### A search among chlorine-doped crystals for a target change in volume per atom

This section searches 16 chlorine-doped crystals for one whose change in volume per atom equals 4.4 %, allowing a deviation of 0.3 %. Each candidate is calculated separately in VASP 6.6.1 with PBEsol. Earlier calculations provide the distance to the site's neighbours for every candidate. These values are collected below.

```
candidate   crystal structure                      defect  mean distance to neighbours (Å)
Ag2IBr                    R3m  Cl-doped, cell of 28 atoms                           2.5929
LiBr                rock salt  Cl-doped, cell of 32 atoms                           2.6150
Zn5CdS6                  P3m1  Cl-doped, cell of 36 atoms                           2.5958
VAg3Se3S                  R3m  Cl-doped, cell of 32 atoms                           2.6200
Al3GaO6                    R3  Cl-doped, cell of 40 atoms                           2.2723
SnPb5Se3S3                 Cm  Cl-doped, cell of 24 atoms                           3.0690
IrO2                 P4_2/mnm  Cl-doped, cell of 24 atoms                           2.1928
HfSiSn2O8                Cmmm  Cl-doped, cell of 24 atoms                           2.3545
Zr2HfTiO8                  Pm  Cl-doped, cell of 24 atoms                           2.5403
ZrTiCN                   P4mm  Cl-doped, cell of 32 atoms                           2.4480
MnP2O6                  P-31m  Cl-doped, cell of 27 atoms                           2.2313
CdSe              zinc blende  Cl-doped, cell of 32 atoms                           2.7864
CdHgTeS                  P3m1  Cl-doped, cell of 32 atoms                           2.9015
MnB2                   P6/mmm  Cl-doped, cell of 24 atoms                           2.3057
AlInO3                    R-3  Cl-doped, cell of 40 atoms                           2.3460
BiSbO4                   Cmmm  Cl-doped, cell of 24 atoms                           2.5212
```

As earlier results for chlorine-doped crystals show, those with a larger distance to the site's neighbours mostly have a smaller change in volume per atom, and this relationship informs the order in which candidates are examined. The calculation for Cl-doped VAg3Se3S, taken first, gives 2.1 %. To raise the result, a candidate with a smaller distance to the site's neighbours is selected, namely Cl-doped ZrTiCN (2.4480 Å). It yields 2.6 %. This value is too low, so a crystal with a smaller distance to the site's neighbours is considered next: Cl-doped MnB2, whose distance to the site's neighbours is 2.3057 Å. It gives 11.0 %. A linear estimate from the last two results puts the target near a distance to the site's neighbours of 2.4175 Å. The closest remaining candidate is Cl-doped HfSiSn2O8 (2.3545 Å), which yields 4.5 %. With a value of 4.5 %, Cl-doped HfSiSn2O8 lies within the tolerance of the target, and four runs suffice.